## Search over biaxial strain in the (001) plane for a target minimum direct gap of AlInAsP (Pmm2)

This search looks for the biaxial strain in the (001) plane that gives AlInAsP (Pmm2) a minimum direct gap of 0.722 eV, within 0.004 eV. All runs use PBEsol in CP2K. Before these calculations, the geometries were relaxed with PBE. The choice is limited to -1.2, 0, +1.2 and +2.4 %. Runs at other settings are not possible.

Starting point: 0 %. Result: 0.782 eV. Above target. With one point the trend is unknown, so +1.2 % is tried next. Result: 0.754 eV.

The last two points on a straight line give about +2.6 % for the target. The run goes to +2.4 %, the nearest option, and gives 0.720 eV. The target was 0.722 eV. This result is within the tolerance. No further runs are needed.

The runs described so far are collected in the table below, first to last.

| strain (%) | minimum direct gap (eV) |
|---|---|
| 0 | 0.782 |
| 1.2 | 0.754 |
| 2.4 | 0.720 |